We look for the pressure at which the density of Al2CoNi (P4/mmm) reaches 6.30 g/cm³, within 0.01 g/cm³, using PET-OMAD-S in UPET 0.3.1. The available settings are 0, 1.5, 3, 4.5 and 6 GPa, and runs are limited to these.

At 1.5 GPa, the first result is 6.25 g/cm³.

So far the result is too low. Given that pressure raises the density, 3 GPa is the natural next step, and it gives 6.30 g/cm³. That is close enough to the target of 6.30 g/cm³, and the search stops here.